## Which share of Ni replaced by Pd gives Ni (fcc) the maximum atomic spin moment we want?

At which share of Ni replaced by Pd does the maximum atomic spin moment of Ni (fcc) reach 0.95 μB, to within 0.02 μB? Calculations with r2SCAN in the unnamed code can answer that. Not every setting is open to calculation. Runs can be carried out at 0, 25, 50 and 75 % only.

To begin with, a calculation at 75 % yields 1.07 μB. With the first run at a limit of the range and its value too high, the remaining candidates all lie on one side. Trying 25 % next gives 0.89 μB. The last two points, joined by a straight line, suggest about 42 %. Taking the nearest setting, 50 %, the result is 0.98 μB. Here the search comes up empty. Results for the neighbouring settings 25 % and 50 % enclose the target of 0.95 μB, but both miss the tolerance. Closest is 50 %, at 0.98 μB, and a straight line between the two results meets the target near 42 %.